We look for the biaxial strain in the (0001) plane that brings the c-axis lattice thermal conductivity at 300 K of LiCoO2 (R-3m) to 7.17 W/(m K), within 0.20 W/(m K), using PBEsol calculations in VASP. Only the settings -1.2, 0, +1.2 and +2.4 % are available for calculation.

A first calculation at +2.4 % yields 6.05 W/(m K). No setting lies past the first one, and that first run gives a value that is too low. The search therefore turns to the remaining side and tries 0 %, which produces 8.12 W/(m K).

A linear estimate places the target around +1.1 %. We take the nearest setting, +1.2 %, and obtain 7.09 W/(m K). The value falls inside the tolerance around the target, which ends the search after three runs.

Here are all the runs, in the order they were made.

| strain (%) | c-axis lattice thermal conductivity at 300 K (W/(m K)) |
|---|---|
| 2.4 | 6.05 |
| 0 | 8.12 |
| 1.2 | 7.09 |